Which of 10 crystals of four elements has a band gap of 5.625 eV, within 0.200 eV? To answer this, candidates are calculated one after another using HSEsol in VASP 6.6.1. Prior to these calculations, all structures had been relaxed using PBEsol.

The candidates, with their previously known mean atomic masses, are these:

```
candidate     structure  mean atomic mass (u)
SrHfSb2S2          P4mm                  95.6
In3AsPN            P3m1                  77.4
Al4Ga4Sb3As5         Pm                  70.4
TiGeSeO2           Pmm2                  46.3
KLaSn2O6         P4/mmm                  51.1
ZrHfGe2O8            Pm                  45.2
Sc2CuAgCl8          P-4                  45.4
LuScP2O8          I-4m2                  34.2
Ge4SnTe4Se          R3m                  99.9
Sc2ZrPbO6           R32                  48.4
```

The choice is guided by earlier results for crystals of four elements, in which a higher mean atomic mass usually accompanies a smaller band gap.

1. Starting with In3AsPN gives a band gap of 0.000 eV.
2. This is too low, so a crystal with a lower mean atomic mass comes next: ZrHfGe2O8, whose mean atomic mass is 45.2 u. It gives 5.489 eV.

This is the crystal that was sought, and the search ends here.